The question addressed here is which of 8 crystals of space group R-3m reaches a mean nearest-neighbour distance of 2.89 Å, allowing a deviation of 0.03 Å. Candidates were calculated singly with optB88-vdW in SIESTA 5.4.2.

The mean atomic mass is available for all candidates and is tabulated here.

| candidate | mean atomic mass (u) |
|---|---|
| BeAu4O6 | 81.17 |
| MnBi2Se4 | 112.68 |
| AlCu2Ag | 65.49 |
| ZrMoN2 | 53.80 |
| PbI2 | 153.67 |
| MnBi2Te4 | 140.47 |
| LaSiO | 61.00 |
| MnBi2S4 | 85.88 |

Earlier results for crystals of space group R-3m show that those with a higher mean atomic mass mostly have a larger mean nearest-neighbour distance. This tendency guides the choice of the next candidate.

The first candidate is ZrMoN2, whose mean nearest-neighbour distance comes out as 2.24 Å. As the result falls short of the target, the search moves to a higher mean atomic mass. The next candidate, MnBi2Se4 (112.68 u), yields 2.83 Å. The next candidate is MnBi2Te4, selected for its higher mean atomic mass of 140.47 u, since the previous value was too low. Its result is 3.03 Å. No untried candidate has a mean atomic mass in the range from 112.68 u to 140.47 u, which is where the results so far and the guiding rule place the wanted crystal. The search therefore stops here. The nearest value obtained was 2.83 Å, for MnBi2Se4.